**Finding the biaxial strain in the (010) plane that gives Ag2PdO2 (Immm) a target in-plane stress**

We look for the biaxial strain in the (010) plane at which Ag2PdO2 (Immm) has an in-plane stress of 2.4 GPa, within 0.3 GPa, and run r2SCAN calculations in VASP 6.6.1 to find it. For this question, the data set offers runs at -2, -1, +1 and +2 % and nowhere else.

At +1 %, the first calculation yields 1.4 GPa. So far the result is too low. Because more stretching needs more tensile stress, the next run uses +2 % and obtains 2.6 GPa. The result is close enough to the target, and no further run is needed.